# Finding the pressure that gives Cu2ZnSnS4 (I-4) a chosen density

The pressure is adjusted until the density of Cu2ZnSnS4 (I-4) lies within 0.040 g/cm³ of 4.959 g/cm³. Each run uses HSE06 as implemented in VASP. The calculations are available only at the following settings: 0, 4, 8 and 16 GPa.

The search begins at 4 GPa, which gives 4.753 g/cm³.
The value obtained so far was too low. It is known that pressure raises the density. The next run therefore used 16 GPa, on the side this points to. It gave 5.281 g/cm³.
Drawing a straight line through the last two points places the target near 8.7 GPa. At 8 GPa, the nearest setting, the result is 4.950 g/cm³.
The result meets the target of 4.959 g/cm³ within the tolerance. No further run is needed, and the search ends after three runs.

The table below lists every run described above, in the order in which it was made.

| pressure (GPa) | density (g/cm³) |
|---|---|
| 4 | 4.753 |
| 16 | 5.281 |
| 8 | 4.950 |